The task is to find the biaxial strain in the (100) plane at which B2AsN (P-4m2) has a longitudinal speed of sound of 9.22 km/s. A deviation of 0.04 km/s is allowed. Each run is a calculation with PBEsol, done in Quantum ESPRESSO 7.5. The allowed settings are -1, 0, +1 and +2 %. We cannot run a calculation at any other setting.

First, a run at 0 %. This gives 9.51 km/s. The value exceeds the target. A second point is needed to see the trend. At +1 % we get 9.34 km/s. By a linear estimate, the target is reached at about +1.7 %. We take +2 %, the nearest setting. The run gives 9.14 km/s. No setting meets the tolerance. The target 9.22 km/s falls between the results for +1 % and +2 %, which are neighbouring settings. The closer of the two is +2 %. It gives 9.14 km/s. A linear estimate puts the target at about +1.6 %.